This search sought the biaxial strain in the (001) plane giving MnSO4 (Cmcm) a volume per atom of 12.46 Å³, within 0.02 Å³. All runs used PET-OMat-S with UPET. Runs were possible only at -3.6, -2.4, -1.2 and 0 %.

The first run, at 0 %, gave 12.63 Å³.

It is known that stretching a crystal usually gives it more volume. Because the current value was too high, −2.4 % was chosen next. It gave 12.32 Å³.

From a straight line through the last two points, the target lay at about −1.3 %. A run at the nearest available setting, −1.2 %, returned 12.47 Å³.

The result fell inside the tolerance, so no further runs were made. The search took three runs.